At which biaxial strain in the (0001) plane does ZrHfS4 (P-3m1) reach a band gap of 1.544 eV, to within 0.010 eV? This is settled by G0W0@PBE calculations run in ABINIT. For the structures, a prior PBE+D3(BJ) relaxation was used. Available settings for the runs: 0, +1.5, +3 and +4.5 %, and no others.

A first run is made at +1.5 % and gives 1.637 eV.

Above target so far. To find out which way to go, the next run is at +4.5 % and gives 1.781 eV.

Fitting a straight line to the last pair of runs points to about −0.4 %. At 0 %, the nearest setting on offer, the result is 1.538 eV.

Close enough to 1.544 eV. Done after three runs.